## Finding the share of In replaced by Al that gives In4As3P (Amm2) its target bulk modulus

At which share of In replaced by Al does the bulk modulus of In4As3P (Amm2) hit 75.2 GPa, within 0.9 GPa? We find out by running PBEsol calculations in VASP 6.6.1. Keep in mind that the calculations can only be done at 0, 25, 50, 75 and 100 %.

First up is 75 %, giving 70.9 GPa. This falls short of the target, but from one run the direction is unclear. A run at 100 % gives 75.8 GPa.

That is inside the tolerance, so the search stops here after two runs. For the record, an interpolation between runs puts exactly 75.2 GPa at about 96.9 %.